### Tuning the lattice parameter c of TeSO6 (R-3) by pressure

Using Quantum ESPRESSO with PBEsol, we search for the pressure giving TeSO6 (R-3) a lattice parameter c of 12.261 Å, within 0.003 Å. Only the settings 0, 1.5, 3 and 4.5 GPa are available for runs.

At 0 GPa, the first result is 12.282 Å. It is known that pressure usually shortens the lattice parameters. As the current value is too high, the search moves to 3 GPa and obtains 12.245 Å.

The linear estimate from the last two runs is about 1.7 GPa. At 1.5 GPa, the nearest setting available, the result is 12.263 Å. The target of 12.261 Å is thus met within the tolerance after three runs.